Matching a target formation energy within a set of crystals that contain selenium

The task is to find, among 13 crystals that contain selenium, a crystal whose formation energy is -0.916 eV/atom within 0.030 eV/atom. We use r2SCAN in GPAW 26.7.0 and calculate one candidate after the other.

Each candidate comes with a known mean atomic mass, shown in this table.

| candidate | structure | mean atomic mass (u) |
|---|---|---|
| Ca3SnSe4 | Pm-3m | 69 |
| AlInAg2Se4 | Pm | 84 |
| Zr3HfSi4Se4 | I4mm | 73 |
| Li2MgGeSe4 | I-42m | 53 |
| GaAgHg2Se3S | Cm | 106 |
| Zn5Te4Se | Cm | 92 |
| BaCu2Se2 | I4/mmm | 84 |
| Na3BSe3 | C2/c | 45 |
| SrMoSe4 | I4_1/a | 83 |
| Ge2PbTe2Se | Cm | 114 |
| GaAuHg2Se3S | Cm | 117 |
| Cd3Hg3SeS5 | P3m1 | 98 |
| SnSe2 | Fd-3m | 92 |

Earlier results for crystals that contain selenium show that those with a higher mean atomic mass mostly have a higher formation energy. We use this to guide the choice.

1. Our first run is for AlInAg2Se4, which gives -0.541 eV/atom.
2. The value is too high, so we choose Ca3SnSe4, which has a lower mean atomic mass of 69 u. The calculation gives -1.841 eV/atom.
3. From a linear estimate based on the last two runs, the target should lie at a mean atomic mass near 80 u. The closest candidate left is SrMoSe4, with 83 u. Its result is -0.931 eV/atom.

That is close enough: SrMoSe4 gives -0.931 eV/atom. The search is finished after three runs.